### Target Debye temperature: a search among crystals that contain nitrogen

Among 15 crystals that contain nitrogen, we want one whose Debye temperature is 678.0 K, within 20.0 K. The Debye temperature is calculated for each candidate in turn, with MACE-MPA-0 in MACE.

The table gives the mean atomic mass of each candidate, which is known in advance.

| candidate | structure | mean atomic mass (u) |
|---|---|---|
| ZrTi5C2N2 | C2 | 38 |
| In4SbAsN2 | P3m1 | 85 |
| CrMo2N3 | R-3c | 48 |
| Si3GeN4O2 | P1 | 24 |
| ScGa2N3 | Cm | 38 |
| Ga5Sb3N2 | C2 | 74 |
| TaVN2 | P-6m2 | 65 |
| HfTa2NbN4 | P2/m | 86 |
| Ti2TaN3 | Cm | 53 |
| ZrHf5N6 | P-6m2 | 89 |
| ZrHf3N4 | Pm-3m | 85 |
| TiNb2N3 | P-6m2 | 46 |
| ZrHfN2O | Cm | 63 |
| ScAlGa2N4 | Cmmm | 33 |
| In3SbN2 | I-4m2 | 82 |

Earlier results for crystals that contain nitrogen show that a higher mean atomic mass mostly goes with a lower Debye temperature. We use that to guide the choice.

For the first candidate, ZrHfN2O, the Debye temperature is 437.7 K. Since the value is too low, we try ScAlGa2N4, which has a lower mean atomic mass of 33 u. Result: 676.2 K. This one is within tolerance: ScAlGa2N4 comes out at 676.2 K against a target of 678.0 K, found in two runs.